At which pressure does the density of WMoO6 (P4/mmm) reach 5.64 g/cm³, within 0.01 g/cm³? We answer this with calculations using PBE in VASP. Runs can be done at 0, 3, 6 and 9 GPa, and at no other setting.

Starting at 0 GPa, the calculation gives 5.57 g/cm³.

The next run uses 6 GPa and gives 5.71 g/cm³. This choice follows from two facts: the value so far is too low, and pressure raises the density.

A linear estimate from the last two runs puts the target near 3.0 GPa. We use the closest available setting, 3 GPa. It gives 5.64 g/cm³.

This lies within the tolerance around the target, and the search is complete after three runs.